A search over share of O replaced by N for the wanted gap between filled and empty levels of SiO2 (C2)

The goal is a gap between filled and empty levels of 1.65 eV for SiO2 (C2), within 0.01 eV. We look for the share of O replaced by N that gives it. The runs use SCAN in VASP 6.6.1. All structures had already been relaxed with r2SCAN. The values here were calculated on those structures. Nothing between the listed points is computed. The available settings are 0, 4.17, 6.25 and 12.5 %.

We start at 0 %. The result is 6.39 eV. With the extreme setting yielding an excessive value in the first run, the remaining candidates all lie on a single side. The subsequent calculation at 6.25 % returns 1.63 eV. We have bracketed it. The target falls between 0 % and 6.25 %. The next run is at 4.17 %, giving 1.69 eV. The target 1.65 eV is between two neighbouring settings, 4.17 % and 6.25 %. Each result is outside the tolerance. The closer of the two is 6.25 %, which gives 1.63 eV. If we connect the two results with a straight line, it reaches the target at about 5.6 %.

Every run described above is in the next table. The rows follow the order of the runs.

\begin{tabular}{lr}
\hline
share replaced (\%) & gap between filled and empty levels (eV) \\
\hline
0 & 6.39 \\
6.25 & 1.63 \\
4.17 & 1.69 \\
\hline
\end{tabular}